The task is to find the pressure at which TiAl2PbO6 (I-42m) has a mean nearest-neighbour distance of 1.971 Å, within 0.003 Å. I use PBE calculations in VASP for it. I can run the calculations at 0, 5, 10, 15 and 20 GPa and at no other settings.

The first result, at 0 GPa, is 1.987 Å. At this point the result is too high, and pressure usually brings the atoms closer together. That points to 5 GPa, and the run there gives 1.973 Å. That is within the tolerance, and the search stops here.